Which of 12 films that contain arsenic has an ionisation energy of 6.0 eV, within 0.1 eV, is determined by calculating the ionisation energy of one candidate at a time with PBEsol in the unnamed plane-wave code.

Values of mean nearest-neighbour distance for the candidates, as obtained in earlier calculations, are collected below.

<table>
<tr><th>candidate</th><th>crystal structure</th><th>film</th><th>mean nearest-neighbour distance (Å)</th></tr>
<tr><td>Ga5AsP4(010)</td><td>Cm</td><td>7.8 Å</td><td>2.34</td></tr>
<tr><td>Ga2In3As2P3(11-20)</td><td>R3m</td><td>4.1 Å</td><td>2.42</td></tr>
<tr><td>Cd2As3I(001)</td><td>C2/c</td><td>7.8 Å</td><td>2.59</td></tr>
<tr><td>Al2GaIn2As5(11-20)</td><td>R3m</td><td>4.1 Å</td><td>2.46</td></tr>
<tr><td>AlGa4As3P2(100)</td><td>I-4m2</td><td>7.9 Å</td><td>2.38</td></tr>
<tr><td>CoAs2O6(10-11)</td><td>P-31m</td><td>6.1 Å</td><td>1.81</td></tr>
<tr><td>In3AsP2(11-20)</td><td>P3m1</td><td>8.4 Å</td><td>2.54</td></tr>
<tr><td>Rh4As3PTe4(001)</td><td>–</td><td>12 Å, P at the surface</td><td>2.45</td></tr>
<tr><td>Al2InAsP2(11-20)</td><td>P3m1</td><td>4.0 Å</td><td>2.35</td></tr>
<tr><td>Ga4SbAsP2(11-20)</td><td>R3m</td><td>10.0 Å</td><td>2.40</td></tr>
<tr><td>Al5SbAs3P(11-20)</td><td>R3m</td><td>4.0 Å</td><td>2.40</td></tr>
<tr><td>Zn2GeSnAs4(100)</td><td>I-4</td><td>14.4 Å</td><td>2.45</td></tr>
</table>

Earlier results show that for films that contain arsenic the ionisation energy is mostly lower when the mean nearest-neighbour distance is larger. The choice of candidates follows this trend. AlGa4As3P2(100) is calculated first. Its ionisation energy is 5.2 eV. This is below the target, so a crystal with a smaller mean nearest-neighbour distance is taken next: Ga5AsP4(010), with a mean nearest-neighbour distance of 2.34 Å. It gives 5.3 eV. The result is too low. The next candidate therefore has a smaller mean nearest-neighbour distance: CoAs2O6(10-11), at 1.81 Å, which gives 6.0 eV. This lies within the tolerance, which identifies this crystal as the one sought.